For CsMgCl3 (P6_3/mmc), the biaxial strain in the (0001) plane is sought at which the band gap equals 5.20 eV to within 0.01 eV. The calculations use PBE in GPAW. Runs may be made at -4.5, -3, -1.5 and 0 %. No other settings are possible.

At -4.5 %, the first calculation yields 5.34 eV.

Since the first run was made at an extreme setting and returned a value that was too high, the search can continue in one direction only. The next run used -1.5 % and gave 5.20 eV.

The result lies within the tolerance of the target value, so the search is complete after two runs.